We want to know at which biaxial strain in the (001) plane the density of GaInP2 (P-4m2) comes to 4.443 g/cm³, allowing a deviation of 0.009 g/cm³. Calculations with PBEsol in VASP give the answer. The runs can only be made at the following settings: -2, -1, 0, +1 and +2 %.

At 0 %, the first run gives a value of 4.522 g/cm³.

To correct a value that is too high, we use the fact that stretching a crystal usually lowers its density. This leads to +2 %, and the run gives 4.437 g/cm³.

This is within the tolerance, so the search ends after two runs.